We calculate the surface energy of 11 films with (11-20) faces one by one with PBEsol in VASP until one lands within 0.100 J/m² of 2.072 J/m².

For each candidate, the mean nearest-neighbour distance is known from earlier calculations and appears in the following table.

| candidate | crystal structure | film | mean nearest-neighbour distance (Å) |
|---|---|---|---|
| Al2PN(11-20) | R3m | 6.9 Å | 1.97 |
| LaYS3(11-20) | P3m1 | 6.7 Å | 2.65 |
| ScTaC2(11-20) | R-3m | 9.5 Å | 2.13 |
| Pb5TeSe4(11-20) | R-3m | 4.4 Å | 2.84 |
| TaNbCN(11-20) | R3m | 7.8 Å | 2.09 |
| MgBi(11-20) | WC type | 9.1 Å | 3.01 |
| LaCuGe(11-20) | P6_3/mmc | 8.6 Å | 2.61 |
| CoNiPt2Si2(11-20) | R3m | 3.8 Å | 2.26 |
| NiPd2IrSi2(11-20) | P3m1 | 5.9 Å | 2.35 |
| MgZnCdO3(11-20) | P3m1 | 9.3 Å | 2.04 |
| In3Au2Sn(11-20) | R3m | 9.3 Å | 2.81 |

Earlier results show a trend within films with (11-20) faces. A larger mean nearest-neighbour distance mostly comes with a lower surface energy, which points to the next candidate.

The first calculation, for TaNbCN(11-20), returns a surface energy of 3.034 J/m². The result exceeds the target. We move to a larger mean nearest-neighbour distance and take NiPd2IrSi2(11-20) (2.35 Å), which yields 1.959 J/m². Fitting a straight line to the last two points gives a mean nearest-neighbour distance of roughly 2.32 Å. Of the remaining crystals, CoNiPt2Si2(11-20) comes closest at 2.26 Å. It yields 2.053 J/m². The result lies within the tolerance, so this is the crystal we look for, found after three runs.